The question is which of 12 crystals of space group F222 has a density of 6.92 g/cm³, within 0.20 g/cm³. Candidates were calculated one after another with PBEsol using VASP. The candidates are listed below together with their known mean atomic mass.

| candidate | mean atomic mass (u) |
|---|---|
| TiNbSi2Ge2 | 57.03 |
| TiNbSi4 | 42.19 |
| HfTaSi4 | 78.63 |
| Ag4SeSO8 | 47.89 |
| Mg2CuAuSi2 | 60.88 |
| CuAuHg2Si2 | 119.64 |
| ZnCdP4 | 50.28 |
| ScNbGe4 | 71.40 |
| ZrHfSi2Ge2 | 78.52 |
| YTaGa2As2 | 93.19 |
| TiVSi4 | 35.19 |
| HfMoSi4 | 64.46 |

In the search, use was made of the tendency, seen in earlier results for crystals of space group F222, of a higher mean atomic mass to go mostly with a higher density.

1. The first candidate is ZnCdP4, whose density was calculated as 4.22 g/cm³.
2. A crystal with a higher mean atomic mass was needed after this low value, and HfTaSi4, at 78.63 u, was calculated, giving 8.73 g/cm³.
3. A straight line through the last two results places the target at a mean atomic mass of about 67.25 u. Of the remaining candidates, HfMoSi4 comes nearest (64.46 u), and it gave 7.38 g/cm³.
4. According to a linear estimate, a mean atomic mass of about 59.63 u is required. The nearest candidate left is Mg2CuAuSi2, at 60.88 u, which gave 6.21 g/cm³.

The search for a crystal with a target of 6.92 g/cm³ ended without success. It was inferred from the results and from the guiding rule that the mean atomic mass of such a crystal should lie between 60.88 u and 64.46 u. No untried candidate was available in this range, and the closest result recorded was HfMoSi4's, at 7.38 g/cm³.